Selection among crystals of space group Imm2 by volume per atom

Among 11 crystals of space group Imm2, we seek one with a volume per atom of 33.57 Å³ within 0.90 Å³. The volume per atom is calculated for one candidate at a time with r2SCAN in the unnamed code. The mean atomic mass of each candidate, already known, is listed below.

<table>
<tr><th>candidate</th><th>mean atomic mass (u)</th></tr>
<tr><td>HfTaNbC3</td><td>81</td></tr>
<tr><td>MgSiO3</td><td>20</td></tr>
<tr><td>GeBi2Te3Se</td><td>136</td></tr>
<tr><td>AlIn2As3</td><td>80</td></tr>
<tr><td>Ga2In3N5</td><td>55</td></tr>
<tr><td>Ge3Sn2C</td><td>78</td></tr>
<tr><td>Na3LiCu4O4</td><td>33</td></tr>
<tr><td>TiTa2CrO8</td><td>49</td></tr>
<tr><td>Ga5Sb3As2</td><td>86</td></tr>
<tr><td>In3As2P</td><td>88</td></tr>
<tr><td>La3Lu</td><td>148</td></tr>
</table>

Earlier results for crystals of space group Imm2 show that those with a higher mean atomic mass mostly also have a larger volume per atom. This tendency guides the choice of candidates.

The first candidate is Ge3Sn2C, with a calculated volume per atom of 22.17 Å³. The result being too low, the search proceeds to GeBi2Te3Se, whose mean atomic mass of 136 u is higher. It returns 33.50 Å³. With this result, the desired crystal has been found after two runs in total.